# Searching crystals that contain scandium for a target static permittivity

Which of 10 crystals that contain scandium has a static permittivity of 16.2, within 1.0? The static permittivity is calculated with PBEsol in the unnamed code, one candidate at a time. Previous calculations provide the band gap of each candidate. They are listed in the table below.

```
candidate    structure  band gap (eV)
Sc2Al3BN6           Cm           1.77
Sc4AlGaN6         C2/m           0.63
Sc3AlIn2N6        P31m           1.64
ScInN2            C2/m           1.44
Sc2Si2O7        P2_1/m           4.64
Y2ScInN4          C2/m           0.88
Sc2GaIn2N5        R-3m           1.62
Sc2InF9           Cmmm           5.68
Na3Y2ScO6         C2/m           4.34
Y2ScCuAg2O6         C2           2.34
```

To choose among the candidates, we use what earlier results for crystals that contain scandium show: a larger band gap mostly comes with a lower static permittivity.

The first candidate is Y2ScInN4, with a static permittivity of 49.3. Because this is too high, we try Sc2Si2O7, which has a larger band gap (4.64 eV), and obtain 13.6. A linear estimate from the last two results places the target near a band gap of 4.37 eV. The closest remaining candidate is Na3Y2ScO6, at 4.34 eV. It gives 15.9. This crystal meets the target of 16.2, and the search stops after three runs.